# The effective hole mass of crystals of four elements: locating a target value

This example searches among 12 crystals of four elements. The goal is an effective hole mass of 0.72 mₑ, within 0.06 mₑ. Each run calculates one candidate with rSCAN in GPAW. Structure relaxation was done earlier, with PBE. The table lists the band gap for each candidate. These values come from earlier calculations.

| candidate | structure | band gap (eV) |
|---|---|---|
| Al4Sb2AsP | Pm | 0.98 |
| AlGaBN3 | P3m1 | 3.77 |
| CaSiGe2S5 | Cm | 0.68 |
| Li3PSe2S2 | Fmm2 | 2.10 |
| CsKTeCl6 | F-43m | 2.87 |
| TaCu3SeS3 | R3m | 1.96 |
| LiGaAsCl | I2_12_12_1 | 1.43 |
| GaTlTeSe | C2 | 0.32 |
| Al2GaBN4 | Pm | 4.14 |
| Y2HfTiO7 | Cm | 4.71 |
| AlIn2As2P | Cm | 0.89 |
| AlGa4InAs6 | C222 | 0.69 |

Among crystals of four elements, a larger band gap mostly goes with a larger effective hole mass. This is known from earlier results, and it guides our choice.

Start with Li3PSe2S2. Its effective hole mass is 1.48 mₑ. We are too high. A crystal with a smaller band gap should help. GaTlTeSe has 0.32 eV and gives 0.63 mₑ. Fit a straight line to the last two results. The target then lies at a band gap of roughly 0.51 eV. So we take CaSiGe2S5, whose band gap is 0.68 eV. It gives 0.45 mₑ. The value for CaSiGe2S5 went away from the target. The band gap is clearly not the only factor. The search continues. We are too low. A crystal with a larger band gap should help. LiGaAsCl has 1.43 eV and gives 0.76 mₑ. This crystal meets the target of 0.72 mₑ. We stop after four runs.